The search covers 13 crystals of two elements. Sought: a density of 6.770 g/cm³ within 0.200 g/cm³, calculated with PBEint in GPAW 26.7.0, one candidate per run. The table gives the known mean atomic mass of each candidate.

| candidate | structure | mean atomic mass (u) |
|---|---|---|
| SnSb | rock salt | 120 |
| CuO | NiAs type | 40 |
| MnS | wurtzite | 43 |
| SiC | wurtzite | 20 |
| CdSe | wurtzite | 96 |
| SnSe2 | CdI2 type | 92 |
| AlN | wurtzite | 20 |
| PtSe2 | CdI2 type | 118 |
| MoSe2 | P6_3/mmc | 85 |
| SnO2 | P4_2/mnm | 50 |
| HfS2 | CdI2 type | 81 |
| AlNi | CsCl type | 43 |
| GaAs | wurtzite | 72 |

Among crystals of two elements, those with a higher mean atomic mass have mostly had a higher density in earlier results. The choice follows this trend.

Starting with SnSb, the density comes out as 7.080 g/cm³.

A lower mean atomic mass should lower the result. Candidate PtSe2 (118 u) gives 9.697 g/cm³.

PtSe2 does not follow the rule of thumb: its result is further from the target. Other factors besides the mean atomic mass play a part. Since the value is above the target, GaAs follows, with its lower mean atomic mass of 72 u. It gives 5.156 g/cm³.

Straight-line estimate: mean atomic mass 88 u. Next: MoSe2, at 85 u. Result 6.579 g/cm³.

This crystal is the one sought. Search complete.